The task is to find the biaxial strain in the (001) plane at which TiWO5 (Pmn2_1) has a density of 5.57 g/cm³. A result within 0.02 g/cm³ counts. We use PET-OMAD-S in UPET 0.3.1. Our choice is limited to -2.4, -1.2, 0, +1.2 and +2.4 %. Any other setting is outside what we can compute.

First try: 0 %. This gives 5.65 g/cm³.

We are too high at the moment. Recall that stretching a crystal usually lowers its density. This points us to +2.4 %, which gives 5.49 g/cm³.

A linear estimate from the last two runs puts the target near +1.2 %. We take the closest setting we have, +1.2 %. The result is 5.57 g/cm³.

This is close enough to the target of 5.57 g/cm³. We stop here.